To find the strain along [0001] under uniaxial stress at which the density of Si3Ge5 (P3m1) comes to 4.249 g/cm³ (within 0.007 g/cm³), I did a series of PBEsol calculations with CP2K 2026.2. The setup allows runs at -3.6, -2.4, -1.2 and 0 %, but not at any other setting.

At -2.4 %, the first result was 4.233 g/cm³.

With the current value too low, and given that stretching a crystal usually lowers its density, the sensible next step was -3.6 %. It produced 4.268 g/cm³. Neither of the adjacent settings -3.6 % and -2.4 % gets within the tolerance, although 4.249 g/cm³ lies between what they give. The best of them is -2.4 %, with 4.233 g/cm³. By linear interpolation the target would be reached at about -2.9 %, which is not one of the available settings.